Worked solution: a target elastic constant C44 among crystals of the CsCl type

The task is to pick from 11 crystals of the CsCl type one whose elastic constant C44 is 37 GPa, to within 4 GPa. I run PBEsol calculations in VASP 6.6.1 for one candidate after another. I start from the volumes per atom found in earlier calculations, listed here for each candidate.

```
candidate	volume per atom (Å³)
LiAu	14.377
NaZn	22.158
HfOs	16.684
TiMo	15.261
NbCo	14.204
LaMg	29.841
LaTl	30.090
HfCo	14.956
InPb	27.931
CaIn	27.364
MnPt	14.564
```

I choose using a trend from earlier results for crystals of the CsCl type: where the volume per atom is larger, the elastic constant C44 is mostly lower.

1. The first candidate is LaTl. Its elastic constant C44 is 30 GPa.
2. The value is too low, so the next candidate is InPb, with a smaller volume per atom of 27.931 Å³. It yields 15 GPa.
3. This is against the rule of thumb: InPb lies further from the target. Other factors besides the volume per atom matter, so I keep searching. To bring the value up I need a smaller volume per atom, so I calculate CaIn (27.364 Å³) and find 40 GPa.

With this I have found the crystal for the target of 37 GPa after three runs.